The aim is to find, among 11 crystals that contain barium, one with a volume per atom of 14.415 Å³, to within 0.100 Å³. Candidates are calculated one after another with rigid-ion Morse, using LAMMPS. For every candidate the mean atomic mass is known in advance. It is given in the table below.

```
candidate          structure  mean atomic mass (u)
BaZrSn2O7               Imma                  52.5
BaSrZrSnO6             F-43m                  53.1
BaCaZr2O6               Amm2                  45.6
BaSc2ZrO6             P4/mmm                  41.4
Ba3MgO4                Pm-3m                  62.5
Ba2SnO4               I4/mmm                  65.3
BaCaZr2O6                 Pm                  45.6
Ba2SiO4                 Pnma                  52.4
BaTiO3      cubic perovskite                  46.6
Ba2TiSiO6              Fm-3m                  44.7
Ba3Zr2TiO9             P-3m1                  52.4
```

For crystals that contain barium, earlier results suggest that mean atomic mass and volume per atom rise together: a higher mean atomic mass usually means a larger volume per atom. This is how the candidates are chosen.

1. We start with Ba3MgO4. Its volume per atom comes out as 18.891 Å³.
2. Too high, so a lower mean atomic mass is wanted next. BaCaZr2O6 (Amm2), with 45.6 u, gives 14.444 Å³.

Since this lies within the tolerance, the search ends with this crystal.